For W2SeS3 (P3m1), I searched for the biaxial strain in the (0001) plane that brings the volume per atom to 17.08 Å³ ± 0.07 Å³. All runs used GFN1-xTB in tblite. My runs are restricted to a fixed set of settings, namely -2.4, -1.2, 0, +1.2 and +2.4 %.

At 0 %, the first result was 17.44 Å³. So far the result is too high. It is known that stretching a crystal usually gives it more volume. On that basis I continued with -1.2 %, which gave 17.09 Å³. The result lies within the tolerance of the target, so no further runs are needed.